**Picking a crystal from the crystals that contain germanium by its maximum zone-centre phonon frequency without LO shift**

Using SevenNet-0 in SevenNet, I compute the maximum zone-centre phonon frequency without LO shift of one candidate after another among 12 crystals that contain germanium until one is at 221.72 cm⁻¹ to within 30.00 cm⁻¹.

The mean nearest-neighbour distance for every candidate is known from previous runs. Here they are:

```
candidate	mean nearest-neighbour distance (Å)
Si2GeSn3N8 (Pm)	1.855
Si3Ge3Sn2 (Pm)	2.485
Ru2SiGe (Heusler)	2.596
Ni3Si2Ge (Pm)	2.346
K2Si2Ge2O7 (P-3m1)	1.884
Ge3Sn2Pb3 (Pm)	2.764
TiGeO4 (Cmmm)	1.928
MnNi2Ge (Heusler)	2.510
TiSi3Ge4 (P-43m)	2.453
Sr2GeTe3 (P-3m1)	3.215
ZnGeTe2 (R-3m)	2.923
ZrTiGe2O6 (P4mm)	1.969
```

Previous results for crystals that contain germanium link a larger mean nearest-neighbour distance with a lower maximum zone-centre phonon frequency without LO shift in most cases, and I choose the next candidate with that in mind.

First run: Ni3Si2Ge, with a maximum zone-centre phonon frequency without LO shift of 401.09 cm⁻¹. That is too high, so next is a crystal with a larger mean nearest-neighbour distance: Ru2SiGe, at 2.596 Å. It gives 169.72 cm⁻¹. The linear estimate from the last two results is a mean nearest-neighbour distance of about 2.540 Å. The closest remaining candidate is MnNi2Ge, at 2.510 Å, which gives 214.28 cm⁻¹. Good enough: this crystal meets the target, and it took three runs.